Problem: at which biaxial strain in the (0001) plane does the strain normal to the plane of MgScGaO4 (R3m) reach -0.83 %, to within 0.20 %? We answer this with PBEsol calculations in VASP. Keep in mind that calculations are available only at -1.6, -0.8, +0.8 and +1.6 %, so the answer has to be one of these settings.

The calculation at -0.8 % comes out at 0.78 %.

So far the result is too high. Recall that a crystal that is stretched in a plane usually gets thinner across it. Following that, we try +0.8 % next and obtain -0.78 %. That is within the tolerance, which ends the search after two runs.